## Screening crystals of space group P-62m for a chosen elastic constant C33

The task: find, among 10 crystals of space group P-62m, a crystal whose elastic constant C33 is 257.5 GPa within 10.0 GPa. We run PET-OMat-S in UPET, one candidate at a time. For each candidate, the mean nearest-neighbour distance is already known from earlier calculations, as listed here.

| candidate | mean nearest-neighbour distance (Å) |
|---|---|
| RuWSi | 2.446 |
| ZrHfSn | 2.926 |
| LaMgTl | 3.148 |
| Cs5AgSe3 | 3.203 |
| Ta6NiGe2 | 2.624 |
| MnFeBi | 2.705 |
| CrFeCo2P2 | 2.227 |
| SrLiP | 2.897 |
| ZrRuC | 2.386 |
| Ti3Pt3Si2Ge | 2.509 |

In earlier results for crystals of space group P-62m, the elastic constant C33 was mostly lower where the mean nearest-neighbour distance was larger. This tells us which candidate to try next. For Cs5AgSe3, the first candidate, the elastic constant C33 is 17.8 GPa. Since that is too low, we choose Ta6NiGe2, with a smaller mean nearest-neighbour distance of 2.624 Å, and obtain 253.6 GPa. The search stops with this crystal, since it is the one we were looking for.